Biaxial strain in the (001) plane needed for a given band gap of C (diamond)

For C (diamond), the biaxial strain in the (001) plane is adjusted until the band gap comes to 4.7 eV, within 0.1 eV. The band gap is calculated with PBEsol0 in VASP 6.6.1. The input structures had been relaxed with PBEsol. Runs are available only at 0, +1.2, +2.4 and +3.6 %.

Starting at 0 %, the calculation gives 6.0 eV. The starting setting was the most extreme one available. Its value exceeded the target. Settings on the far side do not exist, so the search moved the other way. With +1.2 %, the value is 5.5 eV.

From a straight line through the last two runs, the target lies at about +3.1 %. At +3.6 %, the nearest setting, the result is 4.7 eV. The target of 4.7 eV is reached within the tolerance. The search ends here after three runs.